The question is which of 10 crystals of space group Cmmm reaches a mean nearest-neighbour distance of 2.5619 Å, with a tolerance of 0.0400 Å. PBE calculations in GPAW test one candidate at a time. The table gives the mean atomic mass, already known, for every candidate.

| candidate | mean atomic mass (u) |
|---|---|
| NiRu | 79.88 |
| VWSi2Ge2 | 72.70 |
| Cs4Br3Cl | 100.85 |
| HfPbO4 | 74.95 |
| YTaO4 | 55.64 |
| Fe3Co | 56.62 |
| MgZnCl4 | 38.58 |
| FeGeH2 | 32.62 |
| SnPb3Se2S2 | 120.30 |
| BaCaAl8 | 39.33 |

For crystals of space group Cmmm, earlier results show that the mean nearest-neighbour distance is mostly larger when the mean atomic mass is higher, so the next candidate is chosen with that in mind. The first candidate is YTaO4, and its mean nearest-neighbour distance comes out as 2.0386 Å. The value falls short, so the next candidate has a higher mean atomic mass: NiRu (79.88 u), giving 2.5557 Å. This crystal meets the target within the tolerance, which ends the search.